### Finding a crystal with a target band gap among crystals that contain oxygen

Using PBE in SIESTA, we compute the band gap of 10 crystals that contain oxygen one by one until a candidate reaches 0.278 eV within 0.060 eV.

Earlier calculations provide the formation energy of each candidate, listed in the following table.

```
candidate   structure  formation energy (eV/atom)
ZnNiO2             P1                      -0.942
CdCuPb2O4      P4/mmm                      -0.779
IrBiO3           P4mm                      -0.617
VWO5             Amm2                      -2.268
Ti2CdGeO6          R3                      -2.271
ZnFe5O8         F-43m                      -1.341
SiSn6O8        P6_3mc                      -1.563
ZrPbO4       I4_1/amd                      -1.899
SrSi2PbO6      P4/mmm                      -2.285
Li2Nb2ZnO7     I4/mmm                      -2.293
```

The choice of candidates follows a trend seen in earlier results for crystals that contain oxygen. In these, a higher formation energy usually comes with a smaller band gap.

The search begins with ZrPbO4, which yields 0.655 eV.

A higher formation energy should lower the result, so we calculate SiSn6O8, with -1.563 eV/atom, and find 1.734 eV.

The rule of thumb fails for SiSn6O8, whose result lies further from the target. The formation energy alone thus does not determine the result, and we continue. To bring the value down, we move to IrBiO3, which has a higher formation energy (-0.617 eV/atom). Its result is 0.000 eV.

A linear estimate from the last two results places the target near a formation energy of -0.769 eV/atom. The nearest remaining candidate, CdCuPb2O4 with -0.779 eV/atom, yields 0.000 eV.

This is too low, so we turn to a crystal with a lower formation energy: ZnNiO2, with a formation energy of -0.942 eV/atom, gives 0.307 eV.

This crystal is therefore the one we look for, and the search ends.